Selection of a crystal from crystals of space group Pm-3m that contain boron by its mean nearest-neighbour distance

A crystal with a mean nearest-neighbour distance of 2.08 Å, to within 0.02 Å, is to be found among 9 crystals of space group Pm-3m that contain boron. Each candidate is calculated in turn with PBE in VASP 6.6.1.

The candidates are listed below together with their known mean atomic mass.

| candidate | mean atomic mass (u) |
|---|---|
| Sc3SnB | 53 |
| B4P3N | 19 |
| La3InB | 108 |
| BaB6 | 29 |
| ScRh3B | 73 |
| Ti3AlB | 36 |
| LaB6 | 29 |
| LuRh3B | 99 |
| MgNi3B | 42 |

For crystals of space group Pm-3m that contain boron, earlier results indicate that the mean atomic mass and the mean nearest-neighbour distance mostly rise together. Candidates were therefore chosen on this basis.

LuRh3B is calculated first. A mean nearest-neighbour distance of 2.26 Å is obtained. A crystal with a lower mean atomic mass is required, as the last value is too high. Sc3SnB, whose mean atomic mass is 53 u, yields 2.52 Å. The result for Sc3SnB does not follow the rule of thumb and lies further from the target. Other factors besides the mean atomic mass evidently play a part. The search continues. A crystal with a lower mean atomic mass is required, as the last value is too high. B4P3N, whose mean atomic mass is 19 u, yields 2.09 Å. The target of 2.08 Å is matched within the tolerance by this crystal, and the search was closed after three runs.